# Screening crystals that contain germanium by band gap

We set out to find which of 10 crystals that contain germanium has a band gap of 1.4 eV, within 0.1 eV, calculating the band gap with vdW-DF-cx in SIESTA 5.4.2 for one candidate at a time. Before these calculations, the crystal structures had been relaxed with r2SCAN. We started from the known mean atomic mass of all candidates, given in the table below.

| candidate | structure | mean atomic mass (u) |
|---|---|---|
| GeSnSb2Te5 | Cm | 119.21 |
| SiGeO4 | P321 | 27.45 |
| Ge3SnO7 | C2 | 40.78 |
| GeSn2N4 | P2_1/m | 52.30 |
| NbGeC2 | P3m1 | 47.39 |
| Hf2GeSnO8 | Immm | 56.36 |
| Pt3Ge | I4/mcm | 164.47 |
| CdGeAs2 | I-42d | 83.72 |
| ZrHfGe2O8 | P422 | 45.25 |
| Si5GeSnC5 | Cm | 32.65 |

Within crystals that contain germanium, earlier results show the mean atomic mass and the band gap moving in opposite directions for the most part, with a higher mean atomic mass mostly meaning a smaller band gap, and this informed the order of the search. Our starting point was NbGeC2, for which the calculation gave 0.0 eV. The result was too low. We therefore chose a candidate with a lower mean atomic mass, SiGeO4 with 27.45 u, and obtained 4.0 eV. The last two results, joined by a straight line, suggest a mean atomic mass of about 40.41 u. The nearest remaining candidate is Ge3SnO7 (40.78 u), for which we found 1.4 eV. That matches the target of 1.4 eV, and the search was complete.